The question is which share of Te replaced by Se gives BiSbTe3 (R-3m) a density of 7.11 g/cm³, to within 0.02 g/cm³, and it is answered by PBE+D3(BJ) calculations in VASP. Calculations are available only at 0, 8.3, 58.3, 91.7 and 100 %, so the answer has to be chosen from among these settings.

The first run, at 8.3 %, gives 7.26 g/cm³. The value is above the target, but one run alone does not show the direction, so we try 0 % next and obtain 7.28 g/cm³. On a straight line through the last two points, the target lies at about 70.5 %. The closest setting we can use is 58.3 %, and there the result is 7.12 g/cm³. With this result inside the tolerance, the search is finished.